## Selection by band gap among crystals that contain tin

This entry records a search among 16 crystals that contain tin for one with a band gap of 5.0 eV, to within 0.2 eV. Candidates are calculated one after another using HSE06+D3 in VASP. For each candidate, the volume per atom is available from earlier work and is summarised here.

\begin{tabular}{lrr}
\hline
candidate & structure & volume per atom (Å³) \\
\hline
SnO & Cmce & 17.93 \\
PtSnS4 & P2/m & 21.05 \\
AlSnPS & P3m1 & 24.75 \\
Zr2Sn2SeS7 & P3m1 & 23.72 \\
SnS2 & CdI2 type & 23.36 \\
Ga2SnI6 & R3 & 42.89 \\
SnSe2 & P6\_3mc & 26.85 \\
SnH22C16Br6N2F2 & P-1 & 12.61 \\
Pt3SnS8 & P-3m1 & 19.93 \\
ZrSn3Se8 & P2/m & 26.63 \\
SnH9C3Cl & P2\_1/m & 12.10 \\
SnH9C3I & P2\_1/m & 14.18 \\
SnS2 & P6\_3mc & 23.38 \\
SnI3 & R-3 & 52.46 \\
Hf2Sn2SeS7 & P3m1 & 23.48 \\
FeSn2C6N6 & P-3 & 16.59 \\
\hline
\end{tabular}

In earlier work on crystals that contain tin, crystals with a larger volume per atom have mostly shown a smaller band gap. The next candidate is chosen with this in mind.

The search began with SnS2 (P6_3mc). Its band gap came out as 2.4 eV.

Too low. Following the rule of thumb, SnH9C3Cl was chosen next for its smaller volume per atom of 12.10 Å³, and it gave 6.0 eV.

A linear estimate from the last two results placed the target at a volume per atom of about 15.23 Å³. The nearest candidate left was SnH9C3I (14.18 Å³), which gave 5.1 eV.

This identifies the crystal in question, and no further candidates were examined.